## Finding the thickness of a film with (111) faces that gives Mg2Ge (antifluorite) the wanted ionisation energy

Using GPAW with PBE, I searched for the thickness of a film with (111) faces at which the ionisation energy of Mg2Ge (antifluorite) comes to 3.532 eV, within 0.010 eV. The runs are limited to the following settings: 3.7, 7.4, 11.1 and 14.8 Å.

The first calculation, at 14.8 Å, gives 3.265 eV. First run: an extreme setting, and the value is too low. There is nothing further out in that direction, so the search moves the other way. 7.4 Å gives 3.389 eV.

The value is closer but not there yet, so 3.7 Å is next. It gives 3.527 eV. This one is inside the tolerance, and the search ends with three runs.